The aim here is to find the share of Zn replaced by Hg at which the bulk modulus of ZnS (zinc blende) reaches 68.9 GPa, within 0.9 GPa. This is done with calculations using PBEsol in VASP 6.6.1. Calculations can only be carried out at the following settings: 0, 25, 50, 75 and 100 %.

Starting at 0 %, the calculated value is 79.2 GPa.

Since the first result was too high and it came from the setting at the very end of the range, the search had to move in the only direction left. This led to 25 %, which gave 74.0 GPa.

The last two results suggest, using a straight line, that the target lies at about 50 %. The run at 50 %, the nearest available setting, gives 69.1 GPa.

This is within the tolerance of the target, so the search ends here.